At what pressure does the mean nearest-neighbour distance of Au (fcc) come to 2.8677 Å, to within 0.0020 Å? I looked for it with EAM, run in LAMMPS. The runs are limited to 0, 1.5, 3, 4.5 and 6 GPa.

I started at 0 GPa. That gives 2.8850 Å. Right now the value is too high. Since pressure usually brings the atoms closer together, I moved to 1.5 GPa. The value there is 2.8766 Å. A straight line through the last two runs reaches the target at about 3.1 GPa. The nearest available setting is 3 GPa, which gives 2.8685 Å. This is close enough to 2.8677 Å. The search ends after three runs.

I have put every run in the table below, in order.

```
pressure (GPa)  mean nearest-neighbour distance (Å)
0                                            2.8850
1.5                                          2.8766
3                                            2.8685
```